**Target volume per atom of Co4SnP (P-6m2): scan over pressure**

The question was at which pressure the volume per atom of Co4SnP (P-6m2) would come to 11.497 Å³, with a tolerance of 0.080 Å³. Calculations with PBE in VASP 6.6.1 were used to answer it. Only the settings 0, 4, 8 and 16 GPa were accessible to the calculations.

The first run, at 0 GPa, gave 12.181 Å³. The value at that point was too high. Since pressure lowers the volume per atom, the next run used 8 GPa, which gave 11.678 Å³. The change was in the right direction but too small, so we went on to 16 GPa and obtained 11.300 Å³. We found no available setting that gave 11.497 Å³ within the tolerance. The target fell between the results of the adjacent settings 8 GPa and 16 GPa, with 8 GPa the closer at 11.678 Å³. A linear estimate put the crossing near 11.8 GPa.